The task is to find the biaxial strain in the (0001) plane at which the mean nearest-neighbour distance of ScMnIn2Ni4 (R-3m) reaches 2.6001 Å, within 0.0010 Å. MACE-MPA-0 calculations in MACE provide the answer. We can run calculations only at -1.5, -0.75, 0, +0.75 and +1.5 %.

The search begins at 0 %, which gives 2.6086 Å.

With the value too high and only one run done, we test +0.75 % to find the direction. It returns 2.5996 Å.

This lies within the tolerance around the target of 2.6001 Å, so the search stops after two runs.